We seek the biaxial strain in the (0001) plane for which the mean nearest-neighbour distance of VGe2Sb (R3m) equals 2.5763 Å within 0.0010 Å. The calculations are done with PBEsol using VASP 6.6.1. Runs were possible only at the settings -1.6, -0.8, 0, +0.8 and +1.6 %.

The first run, at −0.8 %, gives 2.5650 Å.

The value obtained so far is too low. Since stretching a crystal usually moves its atoms apart, the search moves to 0 %. This run gives 2.5708 Å.

By a linear estimate, the target lies at roughly +0.76 %. The run is made at +0.8 %, the nearest available setting. It returns 2.5769 Å.

This value meets the target of 2.5763 Å within the tolerance. The search is complete.